### Finding the biaxial strain in the (100) plane that gives HfMn3Fe3SiGe5 (P2) the wanted in-plane stress

At which biaxial strain in the (100) plane does the in-plane stress of HfMn3Fe3SiGe5 (P2) come to 4.67 GPa, within 0.50 GPa? We answer this with PBEsol calculations in the unnamed plane-wave code. We can only run the calculation at -1.6, -0.8, +0.8 and +1.6 %.

Our first run is at -0.8 % and gives -3.20 GPa. So far the result is too low. We know that more stretching needs more tensile stress, and that points the search toward +0.8 %. The run with +0.8 % gave 2.97 GPa.

From a straight line through the two latest points, the target should lie near +1.24 %. At +1.6 %, the nearest available setting, we get 5.72 GPa. Neither +0.8 % nor +1.6 % gets within the tolerance of the target, although 4.67 GPa sits between their results and the two settings are neighbours. The closer result belongs to +1.6 %, at 5.72 GPa. Drawing a straight line between the two results, the target would be reached at about +1.29 %.